### Using the pressure to reach a given mean nearest-neighbour distance for AuPd2 (Cmcm)

We look for the pressure that brings the mean nearest-neighbour distance of AuPd2 (Cmcm) to 2.7653 Å, with a tolerance of 0.0020 Å, using PBEsol calculations in VASP 6.6.1. The set of available settings is limited to 0, 2, 4 and 8 GPa.

A first run at 0 GPa yields 2.7750 Å.

At this stage the value is too high. We know that pressure usually brings the atoms closer together, so we move to 2 GPa and obtain 2.7656 Å.

This is within the tolerance, so the search stops here.